Calculations with PET-OMat-S in UPET were used to find the biaxial strain in the (010) plane giving Si3Sn3N8 (Pm) a volume per atom of 14.1 Å³, within 0.1 Å³. Only the settings -1.2, 0, +1.2 and +2.4 % were available for the runs.

At 0 %, the first run gave 13.6 Å³. The result up to this point was too low, and stretching a crystal usually gives it more volume. The search therefore went on with +1.2 %, which gave 13.8 Å³. From the last two runs, a linear estimate pointed to about +3.0 %. At +2.4 %, the nearest setting available, the result was 14.1 Å³. With this the target was reached within the tolerance. The search took three runs in total.